The task is to find the share of Cu replaced by Pt that brings the lattice parameter a of CuPd (CsCl type) to 2.9801 Å, within 0.0010 Å. Each run is a calculation with r2SCAN in the unnamed plane-wave code. Calculations are available only at the following settings: 0, 3.12, 6.25 and 12.5 %.

The first run, at 12.5 %, gives 3.0015 Å. The value from the first run is too high. That run used the outermost setting, so nothing lies further in that direction. We therefore turn to 6.25 %, and obtain 2.9910 Å.

The last step went the right way, but not far enough. The next run is at 0 %, further on. It gives 2.9795 Å. This is within the tolerance. No further run is needed.